# Locating a chosen elastic constant C12 within crystals that contain tantalum

To find which of 12 crystals that contain tantalum has an elastic constant C12 of 141.0 GPa within 5.0 GPa, I calculated the candidates one by one with optB88-vdW in CP2K. For reference, the candidates and their volume per atom, known from earlier calculations, are:

| candidate | structure | volume per atom (Å³) |
|---|---|---|
| HfTaC2 | P4/mmm | 11.75 |
| TiTaC2 | P4/mmm | 10.71 |
| TaAs | I4_1md | 17.80 |
| TaN | NiAs type | 10.81 |
| LiTaSe2 | P6_3/mmc | 18.35 |
| TaVC2 | P4/mmm | 10.26 |
| TaVMo | P3m1 | 15.83 |
| TaC | zinc blende | 14.01 |
| TaReS4 | P-6m2 | 18.78 |
| TaAs | WC type | 17.80 |
| TaNbC2 | P4/mmm | 11.30 |
| TaN | rock salt | 10.67 |

Among crystals that contain tantalum, a larger volume per atom has mostly gone with a lower elastic constant C12 in earlier results, and I chose candidates accordingly.

1. For the first candidate, TaVC2, the calculation gives 209.8 GPa.
2. Since the result exceeds the target, the next candidate has a larger volume per atom. I took TaC (14.01 Å³) and obtained 175.3 GPa.
3. To bring the result down, I turned to TaVMo, which has a larger volume per atom of 15.83 Å³. Its result is 172.5 GPa.
4. Because this is too high, I picked TaAs (I4_1md) next, with a larger volume per atom (17.80 Å³). The calculation yields 145.3 GPa.

This crystal is therefore the one I was looking for.